Searching crystals that contain copper for a target Debye temperature

Target: a Debye temperature of 481.18 K, within 10.00 K. Candidates: 15 crystals that contain copper. Method: PBEsol in Quantum ESPRESSO, one candidate per run. The mean atomic mass is already known for every candidate:

```
candidate     structure  mean atomic mass (u)
Li2CuSn           F-43m                  49.0
Li2CuGe           F-43m                  37.5
ScAlCu2         Heusler                  49.8
Al2NiCu         Heusler                  44.1
CaCuO2           P4/mmm                  33.9
NbAlCu2         Heusler                  61.7
AlGaCu2O4         P-3m1                  36.0
Al2NiCu          P4/mmm                  44.1
ScGaCu2         Heusler                  60.4
Sc4Cu3Ag          Im-3m                  59.8
BeCu          CsCl type                  36.3
CuCl        zinc blende                  49.5
AlCuIr     half-Heusler                  94.2
AlCoCu     half-Heusler                  49.8
ScInCu2         Heusler                  71.7
```

For crystals that contain copper, earlier results show mean atomic mass and Debye temperature mostly moving in opposite directions. A higher mean atomic mass therefore points to a lower Debye temperature.

The first run, on NbAlCu2, yields 334.54 K. Too low, so the search moves to a lower mean atomic mass and takes Al2NiCu (Heusler) (44.1 u), which yields 478.93 K. This crystal fits the target, and no further candidates are needed.